### Determination of the pressure at which SiC (P6_3mc) attains a specified density

The aim is a density of 3.28 g/cm³ (tolerance 0.01 g/cm³) for SiC (P6_3mc), to be reached by adjusting the pressure. All runs are carried out with the unnamed plane-wave code at the r2SCAN level. Only the settings -2, 0, 0.9, 2.1, 4.5 and 15 GPa can be used for runs.

The initial run is carried out at 0.9 GPa and gives 3.23 g/cm³. A value that is too low has been obtained up to this point. Given that pressure raises the density, the next run is made at 2.1 GPa. The result is 3.25 g/cm³.

The last two runs, joined by a straight line, put the target at roughly 3.90 GPa. The run is made at 4.5 GPa, the nearest available setting, and gives 3.28 g/cm³. Agreement with the target within the tolerance is reached, and the search is closed, three runs having been made.